Aim: find the biaxial strain in the (001) plane at which Sr2TiRuO6 (I4/m) has a strain normal to the plane of -1.411 %, within 0.100 %. Calculations with MACE-MPA-0 in MACE 0.3.16. Settings that can be run are limited to -1.6, -0.8, +0.8 and +1.6 %.

First run at -0.8 %: 0.771 %. Value too high at this point. Because a crystal that is stretched in a plane usually gets thinner across it, the correction points toward +1.6 %. Run at +1.6 %: -1.379 %. That meets the target -1.411 % within tolerance. Search stopped after two runs.